Which of the 13 crystals that contain silver reaches an elastic constant C12 of 38.7 GPa, within 5.0 GPa, follows from calculations with PET-OMat-S in UPET 0.3.1, run for one candidate at a time. Earlier calculations provide the formation energy of every candidate. The table shows these values.

```
candidate           formation energy (eV/atom)
InAgSeS (R-3m)                          -0.339
NbCo2Ag (Heusler)                        0.159
Mn2NiAgSb2 (R3m)                         0.016
Ta2Ag (I4/mcm)                           0.482
CoNi3Cu8Ag4 (P3m1)                       0.171
AlAgRhRu (F-43m)                        -0.040
Co2AgPd (P-6m2)                          0.267
Ag8SeS3 (Pm-3m)                         -0.008
LiIn2AgS4 (I-4)                         -0.703
InNi2Ag (Heusler)                        0.006
NiCu2Ag (R-3m)                           0.124
NiAgAu4Sn6 (P3m1)                       -0.169
TiCuAg2 (P3m1)                           0.069
```

In earlier results for crystals that contain silver, the elastic constant C12 is mostly higher when the formation energy is higher. The candidates are chosen with this in mind.

The first candidate is CoNi3Cu8Ag4. Its elastic constant C12 is 115.8 GPa.

The result exceeds the target. The search moves to a lower formation energy and takes InAgSeS (-0.339 eV/atom), which gives 47.8 GPa.

Since the value lies above the target, the search picks LiIn2AgS4, whose formation energy of -0.703 eV/atom is lower. It gives 35.3 GPa.

This matches the target of 38.7 GPa, and the search ends after three runs.